Minimum direct gap of GaB2PN2 (P3m1) versus pressure: search for a target value

We search for the pressure that brings the minimum direct gap of GaB2PN2 (P3m1) to 1.38 eV, within 0.02 eV, using PBE calculations in FLEUR. The underlying structures come from a prior relaxation with LDA. The available settings are limited to 0, 5, 10 and 15 GPa.

We start at 0 GPa and obtain 1.32 eV. With the value of the first run too low at the extreme setting, the search can proceed in one direction only. It continues with 10 GPa, giving 1.50 eV.

A straight line through the two latest results meets the target near 3.3 GPa, so 5 GPa is run next. It gives 1.42 eV. With the target of 1.38 eV falling between the results for the neighbouring settings 0 GPa and 5 GPa, and neither within tolerance, the search ends without a match. The best available setting is 5 GPa, giving 1.42 eV. The target would be reached at about 3.0 GPa on a straight line between the two.